The question here is at which biaxial strain in its plane the film height of PbBr2 (single layer) reaches 3.29 Å, within 0.01 Å. We answer it with calculations using MS2 in VASP. Keep in mind that runs exist for 0, +1.2, +2.4 and +4.8 % only.

At 0 %, the first run gives 3.32 Å.

The first run was made at an extreme setting, and the result was above the target. Only one side of the range is left to try. With +1.2 % the value is 3.25 Å. The closest result is 3.32 Å, obtained with 0 %. That setting and its neighbour form the pair 0 % and +1.2 %, whose results bracket 3.29 Å without either falling within the tolerance. A straight line between them meets the target at approximately +0.5 %.